Among 14 films with (001) faces, which one has an electron affinity of 1.9 eV, within 0.1 eV? Calculations with HSE06@PBE in GPAW check one candidate at a time. The structures come from an earlier relaxation with PBEsol.

The band gap of every candidate is known from earlier calculations. Here they are.

```
candidate         crystal structure                     film  band gap (eV)
SiGeO4(001)                  P2_1/c                    7.0 Å          4.832
Zn2Te3O8(001)                  C2/c                   17.3 Å          4.823
ZrO2(001)                  I4_1/amd                   10.7 Å          5.153
Zr3Hf3Se4O8(001)                  –   8 Å, Se at the surface          2.638
Ca3Mo3Se4O8(001)                  –   8 Å, Se at the surface          2.079
SrCO3(001)                     Pnma                   16.8 Å          5.240
LiCl(001)                 rock salt                   15.4 Å          7.119
LiAgF4(001)                  P2_1/c                   12.1 Å          2.673
BiSeCl(001)                    Pnma                    7.5 Å          2.546
ZrSiO4(001)                  I4_1/a                    5.2 Å          6.291
ZrNF(001)                    P2_1/c                    7.9 Å          2.387
ZnF2(001)                         –   8 Å, Zn at the surface          5.987
CaO(001)                  rock salt                   11.9 Å          4.331
Na2Li3F5(001)                     –  10 Å, Na at the surface          7.509
```

For films with (001) faces, those with a larger band gap mostly have a smaller electron affinity. This guides the choice.

First candidate: Zr3Hf3Se4O8(001). Result: 4.3 eV. The value is too high. A larger band gap should help, so we try Zn2Te3O8(001) (4.823 eV). It gives 2.2 eV. A straight line through the last two results puts the target at a band gap of about 5.135 eV. Of those left, ZrO2(001) comes nearest, with 5.153 eV. It gives 2.0 eV. The result meets 1.9 eV. This is the crystal we sought, found after three runs.